Searching among crystals of space group Pm for a chosen volume per atom

Which of 17 crystals of space group Pm has a volume per atom of 16.1 Å³, within 0.7 Å³? Calculations with SevenNet-0 in SevenNet, one candidate at a time, can find out.

Already on hand for all candidates is the mean atomic mass, given below.

| candidate | mean atomic mass (u) |
|---|---|
| Y7InO12 | 46.5 |
| NiCu4AgSn2 | 82.3 |
| Si3Ge8Sn6C3 | 70.7 |
| MgZnHgTe3 | 112.2 |
| SiGe | 50.4 |
| PdPt3SiGe3 | 117.2 |
| AlGa2InPN3 | 44.3 |
| AlGaIn2As4 | 78.3 |
| Cd4TeSeS2 | 90.0 |
| Ge3P2N2 | 44.0 |
| GdY3Ti4O12 | 40.4 |
| Ni3PdSi2Ge2 | 60.5 |
| Al4NiPtIr2 | 93.3 |
| Mg3Zn5O8 | 33.0 |
| CoNi2IrSi4 | 60.1 |
| TiNiSiGe | 51.8 |
| Al5In3N8 | 37.0 |

For crystals of space group Pm, earlier calculations suggest that the volume per atom is mostly larger when the mean atomic mass is higher. The choice of candidates follows that trend.

1. The first candidate is MgZnHgTe3, and its volume per atom comes out as 33.6 Å³.
2. Above the target, then. Next in line is Ge3P2N2, chosen for its lower mean atomic mass of 44.0 u, and it gives 16.6 Å³.

That matches the target of 16.1 Å³, so this crystal is the one sought.